A crystal with a set band gap, sought among crystals that contain oxygen

Sought: which of 10 crystals that contain oxygen has a band gap of 3.644 eV, within 0.100 eV. The band gap is calculated with RPBE+D3 in GPAW, one candidate at a time. Relaxation of the structures was done earlier, with PBEsol, a different method. Known in advance for all candidates is the mean atomic mass, given in the following table.

| candidate | structure | mean atomic mass (u) |
|---|---|---|
| MgZnO2 | P3m1 | 30 |
| MgZn2CdO4 | Amm2 | 41 |
| Zn3CdHg2O6 | Cm | 67 |
| MgSnO2 | P2_1/m | 44 |
| CaZn5O6 | R3 | 39 |
| Si2GeSnO8 | Cmm2 | 31 |
| Si2SnO6 | C222 | 30 |
| GeCO4 | P2_1 | 25 |
| ZnSnO2 | P2_1/m | 54 |
| Al2O3 | R-3c | 20 |

The choice was guided by earlier results for crystals that contain oxygen: where the mean atomic mass is higher, the band gap is mostly smaller.

The search starts with Si2GeSnO8, for which a band gap of 2.545 eV is obtained.

Below target, so the next candidate has a lower mean atomic mass: Al2O3 at 20 u, giving 6.066 eV.

Since the last value exceeds the target, a candidate with a higher mean atomic mass is chosen. MgZnO2 (30 u) gives 1.860 eV.

A linear estimate from the last two results places the target near a mean atomic mass of 26 u. The closest remaining candidate, GeCO4 at 25 u, gives 3.702 eV.

This crystal is the one sought, and the search ends.